**Locating the pressure at which ZrHfSnO6 (P3m1) reaches a target volume per atom**

This section determines the pressure that gives ZrHfSnO6 (P3m1) a volume per atom of 10.969 Å³, within 0.020 Å³, from PET-OMat-S calculations in UPET. The available settings are limited to 0, 2.5, 5 and 7.5 GPa.

We start at 0 GPa and obtain 11.159 Å³.

We know that pressure lowers the volume per atom. As the present value is too high, the search continues with 2.5 GPa and obtains 11.035 Å³.

From a straight line through the two most recent runs, the target lies at roughly 3.8 GPa. At 5 GPa, the closest available setting, we find 10.921 Å³.

None of the available settings gives a result within the tolerance. The results for the neighbours 2.5 GPa and 5 GPa enclose the target of 10.969 Å³, and 5 GPa lies nearest with 10.921 Å³. Interpolating linearly between them gives roughly 3.9 GPa for the target.

All runs from the procedure above appear in the following table in the order we carried them out.

| pressure (GPa) | volume per atom (Å³) |
|---|---|
| 0 | 11.159 |
| 2.5 | 11.035 |
| 5 | 10.921 |